Dependence of the transverse strain of Ge4Se3S (Pm) on strain along [001] under uniaxial stress

The aim is to find the strain along [001] under uniaxial stress at which Ge4Se3S (Pm) has a transverse strain of -0.12 % within 0.01 %, using rev-vdW-DF2 calculations in VASP 6.6.1. Runs are available only at -1, -0.5, +0.5 and +1 %.

The first run, at -1 %, gives 0.17 %. The current value is too high, and a crystal that is stretched in one direction usually shrinks across it. This points to +0.5 % as the next setting. It gives -0.08 %. Moving on in the same direction to +1 % gives -0.12 %. The result matches the target of -0.12 % within the tolerance, so the search stops after three runs.

For reference, the runs are listed below in the order performed.

\begin{tabular}{lr}
\hline
strain (\%) & transverse strain (\%) \\
\hline
-1 & 0.17 \\
0.5 & -0.08 \\
1 & -0.12 \\
\hline
\end{tabular}